# Finding the share of Ge replaced by C that gives SiGe (zinc blende) a set volume per atom

At which share of Ge replaced by C does the volume per atom of SiGe (zinc blende) come to 18.36 Å³? We accept results within 0.60 Å³. The calculations use MACE-MPA-0 in MACE. The runs are limited to 0, 25, 50, 75 and 100 %.

We begin with a run at 50 %. It gives 14.86 Å³. The value is too low. With only one run, we do not know which direction helps. We try 75 % next and get 12.81 Å³.

A linear estimate from the last two runs gives about 7 %. The closest setting we have is 0 %. The run there gives 21.70 Å³. A straight line through the last two runs reaches the target at about 28 %. The nearest setting we can use is 25 %. It gives 18.35 Å³. So the target of 18.36 Å³ is met within the tolerance. It took four runs.